The question is which biaxial strain in the (010) plane gives ScTaB2 (Pmn2_1) a density of 8.58 g/cm³, with a tolerance of 0.02 g/cm³. Runs with PET-OMat-S in UPET settle it. We can run the calculation only at -0.75, 0, +0.75 and +1.5 %.

A first calculation at 0 % returns 8.49 g/cm³. The value so far is too low. Since stretching a crystal usually lowers its density, the next run moves to -0.75 %, which gives 8.59 g/cm³. The result is close enough to the target of 8.58 g/cm³, so no further run is needed.